Among 11 crystals that contain phosphorus, one is sought whose minimum direct gap equals 0.73 eV to within 0.04 eV. Calculations with PBEsol in CP2K 2026.2 are made for a single candidate at a time. Note on method: the structures were relaxed with r2SCAN ahead of, and independently of, the calculations reported here.

Each candidate's mean atomic mass is known beforehand and is given in the table below.

```
candidate   structure  mean atomic mass (u)
Al5AsP3N         Imm2                  31.7
Al3InAsP3          Cm                  45.5
Al3AsP2         P-4m2                  36.3
AlGa3As3P        Amm2                  61.5
LiPTeO6          Imma                  29.1
Ga5As3P2         Imm2                  63.5
AlGa2InP4          Cm                  50.6
CaZn2P2         P-3m1                  46.6
MgSnAsP    I2_12_12_1                  62.2
Ga3As2P         I-4m2                  65.0
ScPb2PO6       P4/mmm                  58.6
```

For crystals that contain phosphorus, previous results indicate that the minimum direct gap is mostly smaller where the mean atomic mass is higher, and the search makes use of this. The search starts with MgSnAsP, which gives 0.92 eV. This is too high, so a crystal with a higher mean atomic mass comes next: Ga3As2P, whose mean atomic mass is 65.0 u. It gives 0.74 eV. This crystal is therefore the one being looked for.